### A crystal with a given density among crystals of three elements

Among 12 crystals of three elements, we look for one with a density of 5.8 g/cm³, to within 0.1 g/cm³. Candidates are calculated one after another with rev-vdW-DF2 in Quantum ESPRESSO.

Each candidate comes with its mean atomic mass, which is already known:

| candidate | mean atomic mass (u) |
|---|---|
| Pb8Se7S (Amm2) | 140.15 |
| NiAsSe3 (C2/m) | 74.11 |
| Fe2SeS (P4mm) | 55.68 |
| Mo4Te7S (Pm) | 109.09 |
| Bi4Sb2Se3 (P-3m1) | 146.26 |
| SiGe7C8 (P3m1) | 39.54 |
| InBN2 (P3m1) | 38.41 |
| Ge2NCl (Pmn2_1) | 48.68 |
| Pd2PBr (P-6m2) | 80.93 |
| HgPbS2 (P3m1) | 117.98 |
| ZrPdTe4 (P-3m1) | 118.01 |
| ZrSO (P3m1) | 46.43 |

For crystals of three elements, earlier results link mean atomic mass and density: where the mean atomic mass is higher, the density is mostly higher. This trend guides the choice.

Starting with SiGe7C8, the density comes out as 5.1 g/cm³.

Too low, so we move to a higher mean atomic mass. For Fe2SeS, with 55.68 u, the result is 5.4 g/cm³.

The linear estimate from the last two results places the target near a mean atomic mass of 77.20 u. The closest candidate left is NiAsSe3 (74.11 u), which yields 5.8 g/cm³.

Its value matches the target of 5.8 g/cm³ within the tolerance, so this is the crystal we were looking for.